The strain along [100] under uniaxial stress at which the uniaxial stress of GaAlAs2 (P-4m2) reaches 3.066 GPa, within 0.300 GPa, was determined from LDA calculations performed with the unnamed plane-wave code. Runs can be performed only at the settings -3, -1.5, +1.5 and +3 %, and no intermediate values are accessible.

At −1.5 %, a value of −1.776 GPa was obtained.

The value obtained so far was too low. Since more stretching needs more tensile stress, the search moved to +3 %, which gave 3.210 GPa.

This meets the target: at +3 %, a value of 3.210 GPa is obtained, close to 3.066 GPa, after two runs.

Exactly 3.066 GPa would be reached at approximately +2.87 %, as estimated by interpolation between the runs.